Among 13 crystals of space group P6_3/mmc, we search for one with a mean nearest-neighbour distance of 2.0808 Å within 0.0400 Å. Candidates are computed one by one using WC in Quantum ESPRESSO.

Below, the candidates are listed with their known mean atomic mass.

```
candidate,mean atomic mass (u)
PbTe,167.4
InCuO2,52.6
GaCuO2,41.3
AlCuO2,30.6
Ti2AlN,34.2
Re,186.2
TiC,29.9
Sn,118.7
LiTaTe2,110.8
Ti2GeC,45.1
HfCr2,94.2
LiBC,9.9
Ni2Ge,63.3
```

Guided by earlier results for crystals of space group P6_3/mmc, in which a higher mean atomic mass mostly accompanies a larger mean nearest-neighbour distance, the search picks candidates accordingly.

1. Starting with HfCr2 yields 2.6024 Å.
2. A lower mean atomic mass is needed, and TiC (29.9 u) is calculated next, returning 2.0713 Å.

Since this agrees with the target of 2.0808 Å, the search ends with this crystal.